## Selecting from crystals that contain aluminium by band gap

Calculations with PBE+D3 in CP2K 2026.2 are used to find which of 13 crystals that contain aluminium has a band gap of 2.935 eV. Candidates are taken one by one, and a deviation of up to 0.060 eV is accepted. Known values of the mean nearest-neighbour distance, from earlier calculations, are listed for each candidate below.

\begin{tabular}{lrr}
\hline
candidate & structure & mean nearest-neighbour distance (Å) \\
\hline
Al4As3P & R3m & 2.431 \\
AlInC & half-Heusler & 2.531 \\
Al4SbAsP2 & Pmm2 & 2.442 \\
AlGa4InAs6 & C222 & 2.486 \\
Al2GaN3 & P3m1 & 1.900 \\
AlInSbP & P3m1 & 2.572 \\
AlGaBi2 & R3m & 2.779 \\
MgAl7 & P-6m2 & 2.830 \\
AlIn4As5 & I-4m2 & 2.612 \\
AlGaSbP & Pm & 2.455 \\
AlB5As6 & P-62m & 2.000 \\
GaAlAs2 & P-4m2 & 2.471 \\
AlSb & wurtzite & 2.682 \\
\hline
\end{tabular}

In crystals that contain aluminium, as earlier results show, the band gap mostly falls as the mean nearest-neighbour distance rises: a larger mean nearest-neighbour distance goes with a smaller band gap. This guides the search. The first candidate is AlInSbP. Its band gap comes out as 0.000 eV. The value lies below the target, so the next candidate needs a smaller mean nearest-neighbour distance. Al2GaN3, with 1.900 Å, gives 2.901 eV. That matches the target of 2.935 eV, so this is the crystal sought. The search stops here.